For CuAgAs2S2 (Pmn2_1), the biaxial strain in the (001) plane is sought at which the volume per atom equals 21.86 Å³ to within 0.02 Å³. Each run uses PBE in the unnamed code. Calculations are available only at -0.5, 0, +0.5 and +1 %.

A first calculation at 0 % gives 21.90 Å³.

Given that stretching a crystal usually gives it more volume and that the present value is too high, the next run uses -0.5 %. Its result is 21.81 Å³. No setting meets the target. The target lies between the results for the neighbouring settings -0.5 % and 0 %, but neither is within the tolerance. The closest is 0 %, with 21.90 Å³. Linear interpolation between the two results reaches 21.86 Å³ at about -0.22 %.